At which thickness of a film with (111) faces does the band gap of Na2S (antifluorite) reach 2.607 eV? A deviation of 0.004 eV is allowed. The runs use PBE+D3 in SIESTA 5.4.2. Before these calculations, the structures were relaxed. The method for that step was r2SCAN. The settings at which a calculation may be performed are restricted to 3.8, 7.5, 11.3 and 15.1 Å.

A first calculation at 15.1 Å gives 2.597 eV. The first run used a setting at one end of the range. Its result was too low. Only settings on one side remain. The next run uses 11.3 Å. It gives 2.608 eV. This is within the tolerance. The search ends here.